Out of 10 crystals that contain carbon, I looked for one with a minimum direct gap of 1.684 eV, within 0.100 eV. Each candidate was calculated in turn using PBEsol in VASP. The crystal structures had already been relaxed with PBE before these calculations were done.

The mean atomic mass of each candidate is already known and is listed in the table below.

```
candidate          mean atomic mass (u)
SiGe2Pb3C6 (P31m)                 72.25
GeC2O6 (C2)                       21.41
Al2CS (R3m)                       24.51
Si4GeC5 (P3m1)                    24.50
Ge2CO6 (C222)                     28.14
NaLiC2 (C2/c)                     13.49
Si4GeC5 (R3m)                     24.50
Si2CO6 (C222)                     18.24
Sn2CO6 (C222)                     38.38
SrCO3 (Pnma)                      29.53
```

Among crystals that contain carbon, previous results show that the minimum direct gap is mostly smaller where the mean atomic mass is higher, so the choice was guided by the mean atomic mass.

I began with NaLiC2, which gives 3.416 eV.

As this is too high, a crystal with a higher mean atomic mass was needed, and SrCO3, at 29.53 u, gives 4.515 eV.

The result for SrCO3 moved away from the target, against the rule of thumb, so the mean atomic mass is clearly not all that matters. The search continues below. Since the result is too high, I moved to SiGe2Pb3C6, whose mean atomic mass is higher at 72.25 u, and this gives 0.358 eV.

As this is too low, a crystal with a lower mean atomic mass was needed, and Sn2CO6, at 38.38 u, gives 1.619 eV.

The result is within the tolerance of the target, which means this is the crystal being looked for. The search took four runs.